**Finding a crystal with a target band gap among crystals that contain nitrogen**

The task is to find which of 10 crystals that contain nitrogen reaches a band gap of 0.80 eV ±0.10 eV. Candidates are run one by one with PBE in FLEUR MaX-R8.1. The crystal structures used here were relaxed with PBEsol first. For all candidates the mean atomic mass is known already:

```
candidate	mean atomic mass (u)
GaAlN2 (Pmc2_1)	31.2
Al3BN4 (P-43m)	18.5
Nb3MoN4 (P-6m2)	53.8
Sc3AlN (Pm-3m)	35.2
CrW7N8 (P3m1)	90.7
Y2Al5InN8 (R-3m)	33.7
TaWMo2N2 (P2_1/m)	97.5
B2PN (P-4m2)	16.7
ZrTiN2 (P4/mmm)	41.8
Sc2AlInN4 (Pmm2)	36.0
```

Among crystals that contain nitrogen, those with a higher mean atomic mass have mostly had a smaller band gap in earlier results. That guides which candidate to try.

1. First candidate Sc3AlN, result 0.00 eV.
2. As the value fell short of the target, Al3BN4, whose mean atomic mass is lower at 18.5 u, was calculated next and gave 3.37 eV.
3. Joining the last two results by a straight line, the target falls at a mean atomic mass of about 31.2 u. Next is GaAlN2, at 31.2 u: 3.05 eV.
4. Too high. A higher mean atomic mass should help, so Y2Al5InN8 (33.7 u) comes next and yields 0.85 eV.

That is the one, so no further candidates need to be checked.